The question is which of 17 crystals that contain calcium has an effective electron mass of 0.101 mₑ, within 0.020 mₑ. The effective electron mass is calculated one candidate at a time with PBE in GPAW 26.7.0. Earlier calculations provide one band gap per candidate. The table lists these values.

| candidate | band gap (eV) |
|---|---|
| CaZnCdTe3 (P3m1) | 0.858 |
| BaCaHf2O6 (Fm-3m) | 3.589 |
| Ca3ZnO4 (P-43m) | 2.447 |
| KCa4AsO3 (P-6m2) | 1.268 |
| BaCa2F6 (Immm) | 6.743 |
| CsCaF3 (cubic perovskite) | 6.909 |
| CaZnCd2O4 (P-42m) | 0.875 |
| BaCaZr2O6 (Fm-3m) | 3.230 |
| SrCaTeS (R3m) | 1.578 |
| Ca4B3SbO10 (Cm) | 2.910 |
| Ca3MgS4 (Pm-3m) | 1.912 |
| Sr7CaHf8O24 (Pm-3m) | 3.745 |
| SrCaSn2O6 (Fm-3m) | 1.298 |
| CaCdAsBr (Pmm2) | 1.074 |
| CaTiO3 (Amm2) | 2.359 |
| CaCdF4 (P4/mmm) | 4.072 |
| Ca3NF3 (Pm-3m) | 2.164 |

Among crystals that contain calcium, a larger band gap mostly goes with a larger effective electron mass. The search uses this rule to choose the next candidate. We start with CaCdF4. The calculation gives 0.512 mₑ. The target is lower than this result. A candidate with a smaller band gap is therefore chosen. CaZnCdTe3, at 0.858 eV, gives 0.104 mₑ. This crystal meets the requirement. The search ends after two runs.